For Na2S (antifluorite), we look for the biaxial strain in the (001) plane that gives a minimum direct gap of 2.687 eV within 0.004 eV. Each run is a calculation with PBE+D3(BJ) in GPAW 26.7.0. Runs are available at -0.5, 0, +0.5 and +1 % and at no other settings.

Starting at 0 %, the value comes out as 2.667 eV. The value is below the target, and one run alone does not indicate the direction of change. A second run at +0.5 % gives 2.634 eV. According to a straight line through the last two points, the target lies at roughly -0.30 %. At -0.5 %, the nearest available setting, the value is 2.685 eV. Since this is within the tolerance, the search is complete.

The following table records each of the preceding runs, arranged in the order in which they were made.

| strain (%) | minimum direct gap (eV) |
|---|---|
| 0 | 2.667 |
| 0.5 | 2.634 |
| -0.5 | 2.685 |